Matching a set volume per atom within a group of crystals that contain tungsten

There are 12 crystals that contain tungsten to choose from. We look for one with a volume per atom of 26.4 Å³, within 0.6 Å³. The volume per atom is calculated with rev-vdW-DF2 in CP2K 2026.2, one candidate at a time.

The following table gives the known mean atomic mass of every candidate.

```
candidate         mean atomic mass (u)
W3MoTe8 (P-6m2)                 139.02
TiWMoSi6 (Fmm2)                  55.13
W3SnSe8 (Pmm2)                  108.50
HfWMo2Se8 (Pmm2)                 98.83
WMoTe3S (P3m1)                  115.77
WMo3Te8 (Imm2)                  124.37
AlWB (Cmcm)                      73.88
Zr3W3C5 (Cm)                     80.48
HfWS4 (P-3m1)                    81.76
WSe3 (P4/ncc)                   105.19
WO3 (ReO3 type)                  57.96
NbWSe2S2 (P-6m2)                 83.13
```

Earlier results for crystals that contain tungsten show a trend. Those with a higher mean atomic mass mostly have a larger volume per atom. We use this to choose the next candidate.

The first candidate is Zr3W3C5. Its volume per atom comes out as 12.5 Å³.

Too low. We move to a higher mean atomic mass and choose WMo3Te8 (124.37 u). The result is 26.5 Å³.

The result is close enough to the target. This crystal is the answer.